Biaxial strain in the (0001) plane as a handle on the Fermi velocity of Al2Ga (CdI2 type)

The question is at which biaxial strain in the (0001) plane the Fermi velocity of Al2Ga (CdI2 type) reaches 13.857 ×10⁵ m/s, within 0.050 ×10⁵ m/s. I answered it with PBEsol calculations in GPAW. We can only run at -1.2, 0, +1.2 and +2.4 %, which means the closest match among those is the best we can report.

I started at 0 % and got 13.714 ×10⁵ m/s. That's too low, and from one run there's no telling which way to go, so the second run is at -1.2 %. It gives 13.517 ×10⁵ m/s. Drawing a straight line through the last two results puts the target at roughly +0.9 %. The closest available setting, +1.2 %, gives 13.948 ×10⁵ m/s. So the search ends without a match. The results for 0 % and +1.2 % bracket 13.857 ×10⁵ m/s, but both are outside the tolerance. The nearest is +1.2 % at 13.948 ×10⁵ m/s, and a linear interpolation suggests the target would be reached at about +0.7 %.